**Finding the strain along [100] under uniaxial stress that gives TaNb5C3N3 (Cm) a target mean nearest-neighbour distance**

Using PBEsol in the unnamed code, the strain along [100] under uniaxial stress was adjusted from run to run to bring the mean nearest-neighbour distance of TaNb5C3N3 (Cm) to 2.1759 Å, within 0.0006 Å. The available settings are limited to -3, -2, -1 and 0 %.

Run 1 is at 0 % and gives 2.1829 Å. The current value is too high, and stretching a crystal usually moves its atoms apart. The search therefore continued with -1 %, which produced 2.1797 Å. A straight line through the last two runs reaches the target at about -2.2 %. The nearest available setting is -2 %, which gives 2.1763 Å. The value is accepted, being within the tolerance, and the search ends.